I searched 13 films with (110) faces that contain oxygen for an ionisation energy of 5.896 eV within 0.200 eV. The ionisation energy of each candidate was computed individually with PBE in the unnamed code. The table below lists the mean nearest-neighbour distance of each candidate, taken from earlier calculations.

| candidate | crystal structure | film | mean nearest-neighbour distance (Å) |
|---|---|---|---|
| Y2Si2O7(110) | C2/m | 5.4 Å | 1.7447 |
| SiO2(110) | rutile | 15.0 Å | 1.7500 |
| MgZnCd2S2O2(110) | Amm2 | 3.5 Å | 2.0331 |
| SnO2(110) | rutile | 10.2 Å | 2.0465 |
| SiGeO4(110) | C222_1 | 10.2 Å | 1.6669 |
| Na5La3Dy2O10(110) | – | 8 Å, Dy at the surface | 2.2535 |
| LuVO4(110) | I4_1/amd | 7.5 Å | 1.8071 |
| V2Cd2O7(110) | C2/m | 5.5 Å | 1.8077 |
| GeO2(110) | rutile | 15.9 Å | 1.8760 |
| Ba2YNbO6(110) | Fm-3m | 6.0 Å | 2.1200 |
| HfSiO4(110) | I4_1/amd | 4.7 Å | 1.7363 |
| Cu2P2O7(110) | C2/m | 10.4 Å | 1.6129 |
| NaLaO2(110) | – | 8 Å, La at the surface | 2.2981 |

Earlier results show a tendency among films with (110) faces that contain oxygen: a larger mean nearest-neighbour distance mostly goes with a lower ionisation energy. This served as a guide for the choice.

1. A first calculation for Cu2P2O7(110) gave 6.611 eV.
2. As the result was above the target, the next candidate needed a larger mean nearest-neighbour distance. SiGeO4(110), with 1.6669 Å, gave 8.339 eV.
3. The result for SiGeO4(110) moved away from the target, against the rule of thumb, so the mean nearest-neighbour distance is not all that counts. As the result was above the target, the next candidate needed a larger mean nearest-neighbour distance. MgZnCd2S2O2(110), with 2.0331 Å, gave 5.826 eV.

With this result inside the tolerance, this crystal is the one sought, found after three runs.